At which biaxial strain in the (100) plane does the mean nearest-neighbour distance of HfSnSe4 (C2/m) reach 2.681 Å, within 0.001 Å? Calculations with PBE+D3(BJ) in VASP 6.6.1 answer this. The available settings are 0, +1.2, +2.4 and +3.6 %, and no others.

First run: 0 %. Result: 2.672 Å.
At this point the value is too low. The next setting follows from a known fact: stretching a crystal usually moves its atoms apart. So we take +1.2 %. This gives 2.680 Å.
That is close enough. The search took two runs.